# Finding the pressure at which Ti2Ag (I4/mmm) reaches a target volume per atom

Task: find the pressure that gave Ti2Ag (I4/mmm) a volume per atom of 15.530 Å³, to within 0.020 Å³. The calculations were done with LDA in SIESTA. The available settings were 0, 1.5, 3 and 4.5 GPa, and no calculations were made between or beyond them.

The first run, at 0 GPa, gave 16.026 Å³. The result so far was too high. Since pressure lowers the volume per atom, the next run used 3 GPa, which gave 15.693 Å³. Drawing a straight line through the last two results, we estimated the target at about 4.5 GPa. We ran at 4.5 GPa, the nearest available setting, and obtained 15.536 Å³. The value was within the tolerance of the target, which ended the search.